Screening crystals that contain aluminium for a target volume per atom

We sought, among 12 crystals that contain aluminium, a crystal with a volume per atom of 15.315 Å³ to within 0.700 Å³. Candidates were calculated one after another with SevenNet-0 using SevenNet.

The mean atomic mass of each candidate is already known and is listed below.

```
candidate	structure	mean atomic mass (u)
Mg2TaAlO6	Fm-3m	35
LaTiAl2O6	P-3m1	34
AlIn5P6	Pm	66
Al5CoCu3	P2/m	43
Al8Co	I4/mmm	31
Al2In3As4P	R3m	73
Ti2AlN	P6_3/mmc	34
Al3GaIn2N6	P31m	39
GaAlSb2	Cm	85
AlAu2	I4/mcm	140
AlInSbAs	Pm	85
AlIn2SbAs2	Imm2	88
```

Earlier results for crystals that contain aluminium show that those with a higher mean atomic mass mostly have a larger volume per atom. This trend was used to guide the choice among the candidates.

The calculation for AlIn5P6, taken first, gives 25.422 Å³. As the result exceeds the target, we turned to a crystal with a lower mean atomic mass, namely Al8Co (31 u), which yields 15.352 Å³. The result lies within the tolerance, and this crystal is therefore the one sought.